Calculations with optB88-vdW in CP2K, one candidate at a time, should find which of 11 crystals that contain boron has a minimum direct gap of 2.85 eV within 0.20 eV. The table below lists the formation energy of every candidate, taken from earlier calculations.

| candidate | structure | formation energy (eV/atom) |
|---|---|---|
| B6As | R-3m | -0.167 |
| Ga2B3As5 | R3m | 0.076 |
| AlBN2 | Cmm2 | -0.998 |
| BN | Fmm2 | -1.436 |
| AlB5N6 | Amm2 | -1.194 |
| AlB4N5 | R3m | -1.224 |
| AlB3N4 | Imm2 | -1.043 |
| AlInB2N4 | P3m1 | -0.557 |
| B2AsN | Cmm2 | 0.043 |
| B6Sb | R-3m | 0.038 |
| InB3N4 | Imm2 | -0.192 |

Among crystals that contain boron, a higher formation energy mostly goes with a smaller minimum direct gap, as earlier results show. The search uses this to choose its candidates.

A first calculation for InB3N4 yields 0.49 eV.

The value falls short, so the search moves to a lower formation energy. AlBN2, at -0.998 eV/atom, returns 2.57 eV.

Joining the last two results by a straight line, we expect the target at a formation energy of about -1.107 eV/atom. AlB3N4, at -1.043 eV/atom, lies nearest and gives 2.98 eV.

The crystal thus fulfils the condition, and the search ends after three runs.